# Search over pressure for the density of SiC (P6_3mc)

The aim is the pressure at which SiC (P6_3mc) has a density of 3.336 g/cm³, within 0.010 g/cm³. Runs with PBE in SIESTA are used to find it. Runs are available only at 0, 5, 10 and 15 GPa.

Starting at 0 GPa gives a value of 3.127 g/cm³. So far the value was too low. The next setting, 10 GPa, lies on the side indicated by the fact that pressure raises the density. Its result was 3.267 g/cm³. By a straight line through the two latest values, the target lies at about 14.9 GPa. At 15 GPa, the nearest setting, the result is 3.330 g/cm³. This is within the tolerance. The search ends after three runs.